A wanted band gap sought among crystals that contain nitrogen

Among 9 crystals that contain nitrogen, one with a band gap of 0.73 eV, within 0.10 eV, is sought. The band gap is calculated for one candidate after another with r2SCAN in GPAW. Structures relaxed previously with PBEsol were used for these calculations.

For every candidate, the mean atomic mass is already available, as listed below.

| candidate | mean atomic mass (u) |
|---|---|
| Ga2InAsN2 (P3m1) | 59.53 |
| B2PN (P3m1) | 16.65 |
| YAl2GaN4 (P-42m) | 33.58 |
| GaInB2N4 (P2/m) | 32.77 |
| ZrN (rock salt) | 52.62 |
| HfSi4GeN8 (I-4) | 33.97 |
| NbWCN (P3m1) | 75.69 |
| In4AsPN2 (P-42m) | 74.15 |
| AlGa4InN6 (Cm) | 42.06 |

Earlier results for crystals that contain nitrogen indicate that a higher mean atomic mass mostly comes with a smaller band gap, and the candidates are chosen with this in mind.

The search starts with YAl2GaN4, giving 2.38 eV. As the value is too high, ZrN is calculated next, its mean atomic mass being higher at 52.62 u. The result is 0.00 eV. With a straight line through the last two results, the target is placed at a mean atomic mass of about 46.78 u. Of the candidates left, AlGa4InN6 is nearest, at 42.06 u, and the result is 2.07 eV. No crystal was found. To reach 0.73 eV, a mean atomic mass between 42.06 u and 52.62 u would be required according to the results and the search rule, and no untried candidate has one. The value for ZrN, 0.00 eV, came closest.